For Mn2Al2GaGe (P4mm), we ask which biaxial strain in the (001) plane gives a density of 5.74 g/cm³, with a tolerance of 0.01 g/cm³, and answer it with MACE-MPA-0 runs in MACE 0.3.16. Runs can be performed at -1.6, -0.8, 0, +0.8 and +1.6 %, but not at any intermediate setting.

The first calculation, at 0 %, yields 5.67 g/cm³. The result so far is too low. Since stretching a crystal usually lowers its density, we move to -1.6 %, which gives 5.80 g/cm³. Fitting a straight line to the last two runs gives about -0.86 %. Running at -0.8 %, the nearest setting, yields 5.74 g/cm³. This is within the tolerance, so the search ends here after three runs.

All the runs described above appear in the following table, in the order in which they were made.

```
strain (%)  density (g/cm³)
0                      5.67
-1.6                   5.80
-0.8                   5.74
```